The target is an in-plane stress of −1.342 GPa for NiPSe3 (R-3), with a tolerance of 0.200 GPa, and the setting to be varied is the biaxial strain in the (0001) plane. The calculations are done with r2SCAN+rVV10 in VASP 6.6.1. The calculations are possible at the settings -1.5, -0.75, +0.75 and +1.5 % and at no others.

The search begins at +0.75 %, where the result is 1.182 GPa. So far the value is too high. Since more stretching needs more tensile stress, the next setting should lie on the side that corrects this, and −1.5 % was chosen. It gave −2.557 GPa. A straight line through the last two results reaches the target at about −0.77 %. The nearest available setting is −0.75 %, which gives −1.246 GPa. This result lies close enough to the target, so no further runs are needed.